Biaxial strain in the plane normal to [111] and the volume per atom of HgSe (zinc blende)

Calculations with LDA in the unnamed plane-wave code were used to find at which biaxial strain in the plane normal to [111] the volume per atom of HgSe (zinc blende) came to 27.63 Å³, within 0.06 Å³. No runs were possible at settings other than -2.08, -1.67, -0.83, 0, +0.83, +1.67 and +2.08 %.

A first run was made at 0 %, giving 27.86 Å³.

The last value was too high. The next setting, -2.08 %, was taken from the side indicated by the fact that stretching a crystal usually gives it more volume, and the run gave 27.26 Å³.

A straight line through the last two runs reached the target at about -0.80 %. The nearest available setting was -0.83 %, which gave 27.62 Å³.

Since this lay within the tolerance, the search was complete.